A crystal with an elastic constant C44 of 94 GPa, within 3 GPa, was sought among 9 crystals of space group R3c. The elastic constant C44 was calculated for one candidate after another with PET-MAD-S 1.6 in UPET. From earlier calculations, the following values of volume per atom are available for the candidates:

```
candidate  volume per atom (Å³)
ZnSiO3                     8.39
CaHgBr3                   33.08
LiAgH3                     9.31
SrHgCl3                   31.54
HgPbF3                    17.41
SrHgF3                    18.98
CaHgF3                    16.52
LiTaO3                    10.47
SrHgBr3                   35.81
```

The candidates were chosen with the help of earlier results for crystals of space group R3c, in which a larger volume per atom mostly goes together with a lower elastic constant C44.

A value of 14 GPa was obtained for SrHgF3, the first candidate.

Too low, so the search moved to a smaller volume per atom, choosing ZnSiO3 at 8.39 Å³. It gave 128 GPa.

The last two results, joined by a straight line, reach the target at a volume per atom of about 11.55 Å³. The candidate nearest to this, LiTaO3 (10.47 Å³), gave 92 GPa.

This lies within the tolerance, and the search was stopped after three runs, with this crystal as the result.